We search 10 crystals that contain silver for an effective electron mass of 0.311 mₑ. The tolerance is 0.020 mₑ. Candidates are calculated one after the other with PBEsol in GPAW.

Earlier calculations provide the following values of band gap.

```
candidate    structure  band gap (eV)
NaIn2AgS4         C2/m          0.845
Cs2AgBiF6        Fm-3m          2.506
CaAg2S2          P-3m1          0.753
NaAgB2S4          I422          1.445
Na2LuAgI6        Fm-3m          1.902
CsRbAgSbCl6      F-43m          1.084
ZnAg2SiS4          I-4          1.542
Cd2Ag2AsPO8       Amm2          0.441
ScAgO2        P6_3/mmc          2.220
SrAg2O2       I4_1/amd          1.507
```

This trend holds for crystals that contain silver in earlier results: a larger band gap mostly means a larger effective electron mass. It guides the next choice.

First, ScAgO2: the effective electron mass is 0.587 mₑ. Too high, so a crystal with a smaller band gap is tried: ZnAg2SiS4, at 1.542 eV, which gives 0.190 mₑ. Linear estimate: a band gap of about 1.749 eV. Nearest remaining candidate: Na2LuAgI6, at 1.902 eV. Result: 0.322 mₑ. The tolerance is met. The search is complete after three runs.